For ZrSn3S8 (R-3m), I searched for the strain along [0001] under uniaxial stress that sets its density to 4.18 g/cm³, within 0.01 g/cm³, using PBEsol in VASP. I could only run the calculations at 0, +1.2, +2.4 and +3.6 %, so the answer has to come from those settings.

I started at 0 % and got 4.21 g/cm³.
So far the value was too high. It is well established that stretching a crystal usually lowers its density, so the next setting to try was +1.2 %, and it gave 4.18 g/cm³.
This is within the tolerance, so the search is over.